Determination of the biaxial strain in the (001) plane at which HfSiO4 (I-4m2) attains a target strain normal to the plane

The aim was to find the biaxial strain in the (001) plane for which the strain normal to the plane of HfSiO4 (I-4m2) equals −1.6 % to within 0.2 %. To this end, SevenNet-l3i5 calculations were run with SevenNet. Runs are available at -1.5, -0.75, +0.75 and +1.5 % only.

The first run, at −1.5 %, gave 1.6 %.

So far the result is too high. It is known that a crystal that is stretched in a plane usually gets thinner across it. Accordingly, −0.75 % is chosen as the next setting, and 0.8 % is obtained.

The last two results, joined by a straight line, place the target at about +1.50 %. At +1.5 %, the nearest setting available, −1.5 % was obtained.

With −1.5 % at +1.5 %, the target of −1.6 % is met. The search required three runs.